Setting the volume per atom of LaLuIr6B4 (P6/mmm) through the choice of strain along [0001] under uniaxial stress

At which strain along [0001] under uniaxial stress does the volume per atom of LaLuIr6B4 (P6/mmm) reach 13.711 Å³, within 0.020 Å³? PBE calculations in VASP answer this. No setting other than -3, -1.5, 0, +1.5 and +3 % can be run.

A first calculation at 0 % yields 13.774 Å³. The value so far is too high. Since stretching a crystal usually gives it more volume, the next setting is -3 %, which gives 13.664 Å³.

From a straight line through the last two points, the target lies at about -1.7 %. At -1.5 %, the nearest available setting, the run gives 13.706 Å³. That meets the target 13.711 Å³ within the tolerance. Search complete after three runs.